Progress report: biaxial strain in the (0001) plane and the density of ZnCd4Se2S3 (R3m)

I am looking for the biaxial strain in the (0001) plane at which the density of ZnCd4Se2S3 (R3m) comes to 5.081 g/cm³ (within 0.008 g/cm³), using Stillinger-Weber in LAMMPS. My runs are restricted to 0, +0.8, +1.6 and +2.4 %.

I started at 0 %, which gives 5.138 g/cm³. The value so far was too high. Since stretching a crystal usually lowers its density, I moved to +0.8 %, on the side this points to, and obtained 5.080 g/cm³.

Since this is within the tolerance, no further runs were needed. To reach exactly 5.081 g/cm³, the interpolated setting would be about +0.786 %.